The task in this exercise is to find the biaxial strain in the (110) plane that brings the mean nearest-neighbour distance of BaSnO3 (cubic perovskite) to 2.2082 Å, to within 0.0040 Å, using rigid-ion Morse as implemented in LAMMPS 22 Jul 2025. Calculations are available only at the following settings: -2.4, -1.2, 0, +1.2 and +2.4 %.

At -2.4 %, the first result is 2.1968 Å. The value so far is too low. Because stretching a crystal usually moves its atoms apart, the next setting should lie on the side this indicates, so we try 0 %. It gives 2.2335 Å. Next, a straight line through the two latest points suggests about -1.7 %. The nearest available choice, -1.2 %, yields 2.2150 Å. Here the search ends without success. The results for -2.4 % and -1.2 %, two neighbouring settings, bracket the target of 2.2082 Å, and neither is close enough. We report -1.2 % as the closest, with 2.2150 Å. A straight line between the two would reach the target at about -1.6 %.